### The volume per atom of In6As4PN (Pmm2) as a function of biaxial strain in the (001) plane: search for the target value

Sought is the biaxial strain in the (001) plane at which In6As4PN (Pmm2) has a volume per atom of 25.62 Å³, within 0.04 Å³. Calculations with GFN1-xTB in tblite 0.8.0 are used. Calculations can be carried out only at -2.4, -1.2, 0, +1.2 and +2.4 %.

A first run is made at 0 %, giving 25.30 Å³. It is known that stretching a crystal usually gives it more volume. With the current value too low, +1.2 % was therefore chosen next, and 25.46 Å³ was obtained. A linear estimate from the last two runs puts the target near +2.4 %. At +2.4 %, the closest setting available, 25.60 Å³ is obtained. This is within the tolerance, and the search ends.